### Choosing the pressure that gives ScGaIn2N4 (Cm) a wanted lattice parameter a

We look for the pressure at which ScGaIn2N4 (Cm) has a lattice parameter a of 12.448 Å. A deviation of up to 0.010 Å is accepted. The calculations use PET-OMAD-S in UPET. The only settings that can be computed are 0, 2.5, 5 and 7.5 GPa.

The first run is at 0 GPa. It gives 12.554 Å.

The current value is too high. From physics, pressure usually shortens the lattice parameters. The search therefore moves to 2.5 GPa. This run gives 12.483 Å.

The last step went the right way but not far enough. The next run is at 5 GPa, further on. It gives 12.416 Å.

The settings 2.5 GPa and 5 GPa are neighbours. The target of 12.448 Å lies between their results. Neither result is within the tolerance. The closer one comes from 5 GPa, with 12.416 Å. A straight line between the two results reaches the target at about 3.8 GPa.